The question is which share of Hg replaced by Pb gives HgS (zinc blende) a lattice parameter a of 6.0240 Å, within 0.0400 Å. Runs at several settings with AM05 in SIESTA 5.4.2 answer it. For reference, the available settings are 0, 25, 50, 75 and 100 %, and no others.

We begin at 50 %, which gives 6.2220 Å. That lies too high. To see how the value responds, a second run follows at 0 %, giving 5.8670 Å.

A linear estimate from the last two runs puts the target near 22 %. The closest setting that can be used is 25 %, and it gives 6.0342 Å. With this, the target of 6.0240 Å is reached within the tolerance, and no further runs are needed.